The aim is to find the biaxial strain in the (0001) plane at which the volume per atom of Si2Ge2SnC (P3m1) comes to 18.811 Å³, within 0.070 Å³. Calculations with r2SCAN in VASP are used for this. The runs are restricted to the settings -2, -1, 0, +1 and +2 %. Intermediate values cannot be computed.

A first run is made at +2 %. It gives 20.126 Å³. It is known that stretching a crystal usually gives it more volume. With the current value too high, this points to 0 % as the next setting, which gives 19.464 Å³. The last two runs, joined by a straight line, point to about -2.0 %. At -2 %, the nearest setting available, the result is 18.822 Å³. The result lies within the tolerance of the target value, so the search is complete after three runs.

For reference, the runs are collected in the following table in the order carried out.

```json
[
  {"strain (%)": 2, "volume per atom (Å³)": 20.126},
  {"strain (%)": 0, "volume per atom (Å³)": 19.464},
  {"strain (%)": -2, "volume per atom (Å³)": 18.822}
]
```